# Crystals of space group Pmm2: picking a crystal by its minimum direct gap

The search covers 11 crystals of space group Pmm2. The goal is a minimum direct gap of 2.08 eV within 0.06 eV, calculated for each candidate in turn with LDA in SIESTA.

Earlier calculations give the volume per atom for every candidate. We collect these values in the following table.

```
candidate,volume per atom (Å³)
LiZr2BiSe6,28.178
TaSn2BiO6,15.768
TaPb2BiO6,16.166
ZrTiN2Cl2,17.184
Sr2TaBiO6,16.119
AlGa2InSb4,29.721
TaSn2SbO6,15.057
LiZr2BiS6,24.940
LiZr2BiO6,13.715
BaSrTi2O6,11.926
ScNbBr2N2,18.884
```

The choice follows a trend from earlier results for crystals of space group Pmm2. Where the volume per atom is larger, the minimum direct gap is mostly smaller. For TaSn2SbO6, the first candidate, you obtain 0.80 eV. The result lies below the target. You move to a smaller volume per atom and pick BaSrTi2O6 (11.926 Å³), which yields 2.06 eV. That matches the target of 2.08 eV, and the search ends after two runs.